The aim was to find the pressure for which the lattice parameter a of ZnCdF4 (Cmmm) equals 6.84 Å within 0.01 Å. All runs used PET-MAD-S 1.6+D3(BJ) in UPET 0.3.1. Calculations are available only at the following settings: 0, 3, 6, 9 and 12 GPa.

The first setting, 12 GPa, gives a value of 6.67 Å.
It is known that pressure usually shortens the lattice parameters. As the value so far was too low, the search moved to 6 GPa, where the result was 6.77 Å.
A linear estimate from the last two results places the target near 1.8 GPa. At the closest available setting, 3 GPa, we obtain 6.84 Å.
The tolerance is thus satisfied, and the search terminates after three runs.